### Share of Cd replaced by Mg and the band gap of CdS (zinc blende)

We seek the share of Cd replaced by Mg at which CdS (zinc blende) has a band gap of 2.17 eV, within 0.10 eV. The answer comes from LDA calculations in GPAW. All structures were first relaxed with HSE06. The calculations here used those structures. The available settings are 0, 16.7, 66.7, 83.3 and 100 %. No others can be used.

We start at 100 %. The result is 3.10 eV. The search started from an extreme setting. That run gave a value that was too high. All remaining settings therefore lie on one side. The next choice was 83.3 %, which gave 2.59 eV.

A linear estimate from the last two runs points to about 70 %. We run the closest setting, 66.7 %, and get 2.23 eV. The result lies within the tolerance. No further runs are needed.